## Search among crystals of three elements for a target effective electron mass

The task is to pick out, from 12 crystals of three elements, a crystal whose effective electron mass is 1.6 mₑ within 0.1 mₑ. Candidates are run one after another with PBEsol in VASP.

Minimum direct gap for each candidate, from earlier calculations:

```
candidate          minimum direct gap (eV)
Hf2CO6 (C2)                          4.115
La2MoO6 (P-31m)                      1.740
LiZnF3 (Pnma)                        3.951
Au2GeS3 (Fdd2)                       0.770
K2SnBr6 (Fm-3m)                      1.035
Mg5ZnSe6 (P4/mmm)                    0.920
TaSbO5 (Pm)                          1.982
Mg2SnO4 (I-42d)                      2.054
GeSnO4 (I4_1md)                      1.044
Ca2MgSe3 (Cc)                        2.922
LuTaO4 (P2/c)                        4.266
Na2MoO4 (spinel)                     4.448
```

Earlier results for crystals of three elements show that those with a larger minimum direct gap mostly have a larger effective electron mass. Used this to choose the next candidate. Run 1: LuTaO4, with an effective electron mass of 1.9 mₑ. Too high, so next a crystal with a smaller minimum direct gap: LiZnF3 (minimum direct gap 3.951 eV), which gives 0.5 mₑ. The last two results, joined by a straight line, meet the target at a minimum direct gap of about 4.199 eV. Of the remaining crystals, Hf2CO6 (4.115 eV) is closest. It gives 1.6 mₑ. This crystal meets the target of 1.6 mₑ. Search ended after three runs.